The question taken up next concerns Tl3Br2Cl (P-6m2): which biaxial strain in the (0001) plane gives it a band gap of 2.010 eV, to within 0.005 eV? It is settled by calculations with PBEsol in Quantum ESPRESSO 7.5. Before these calculations, all structures were relaxed with PBE. Calculations are available at -2.4, -1.2, 0, +1.2 and +2.4 % and at no other settings.

We begin at +2.4 %, where the calculation yields 1.964 eV.

Since the first run sat at a limit of the range and undershot, the remaining candidates all lie on one side. Of these, 0 % comes next, with a result of 2.009 eV.

Here the result agrees with the target of 2.010 eV to within the tolerance, and the search closes after two runs.